We want to find the pressure at which Ga2O3 (C2/m) has a minimum direct gap of 2.24 eV, to within 0.04 eV, using PBE calculations in the unnamed code. Calculations are available only at the following settings: -2, -1, 0, 0.9, 2.1, 4.5, 9, 15, 22.5 and 30 GPa.

The first run, at -2 GPa, gives 1.93 eV.

The opening run was placed at the edge of the range of settings. Its result fell short of the target, which leaves only the settings on one side to explore. Moving to 4.5 GPa gives 2.25 eV.

That is close enough to the target of 2.24 eV, and the search stops.

Interpolated between the runs, the setting for exactly 2.24 eV is about 4.297 GPa.